## Adjusting the biaxial strain in the (001) plane to reach a set volume per atom in Ba2SrTi3O9 (Cm)

To establish the biaxial strain in the (001) plane that gives Ba2SrTi3O9 (Cm) a volume per atom of 13.392 Å³ (tolerance 0.020 Å³), a series of SevenNet-l3i5 calculations was performed with SevenNet. Runs are available at 0, +0.75, +1.5 and +2.25 % and at no other settings.

The search started at +0.75 %, where the value obtained was 13.270 Å³. The value obtained so far was too low. Since stretching a crystal usually gives it more volume, the next run used +1.5 %, which gave 13.396 Å³. The result is within the tolerance, and no further runs were needed. In total the search took two runs. An interpolation between the runs indicates that 13.392 Å³ itself would be obtained at roughly +1.476 %.